Our question: which of 11 crystals of space group I4/mmm has an effective electron mass of 0.266 mₑ, within 0.010 mₑ? We calculate the effective electron mass for one candidate at a time, with r2SCAN in VASP 6.6.1.

We already know the minimum direct gap of every candidate from earlier calculations. Here they are.

```
candidate,minimum direct gap (eV)
Pb5Te4S,0.67
Ca4As2O,1.82
SrO2,3.49
Rb2K2Br2O,1.31
Li2GeN2,2.59
CsAgO,1.83
GaIn2N3,1.37
SrSe2,1.17
Ba3Sn2O7,2.89
Ba2Sr2P2O,0.93
SrS2,2.08
```

In earlier results for crystals of space group I4/mmm, minimum direct gap and effective electron mass mostly rise together. So we pick candidates by their minimum direct gap. First up: Pb5Te4S. We get an effective electron mass of 0.231 mₑ. Since the value is too low, a crystal with a larger minimum direct gap is chosen next. This is Ba2Sr2P2O, with 0.93 eV, and it gives 0.270 mₑ. This is close enough. Ba2Sr2P2O, with 0.270 mₑ, meets the target. We needed two runs.